Finding the biaxial strain in the (0001) plane that gives CoCu (P3m1) a target density

At which biaxial strain in the (0001) plane does the density of CoCu (P3m1) come to 8.773 g/cm³, within 0.010 g/cm³? We answer this with PBE calculations in GPAW. Runs are available at -1, -0.5, 0, +0.5 and +1 % and at no other setting.

The first run, at 0 %, gives 8.840 g/cm³. With the value too high, the study turns to the side that the physics favours, because stretching a crystal usually lowers its density. It runs +1 % and obtains 8.718 g/cm³.

A straight line through the last two runs reaches the target at about +0.55 %. The nearest available setting, +0.5 %, gives 8.779 g/cm³. This is within the tolerance, so the search ends.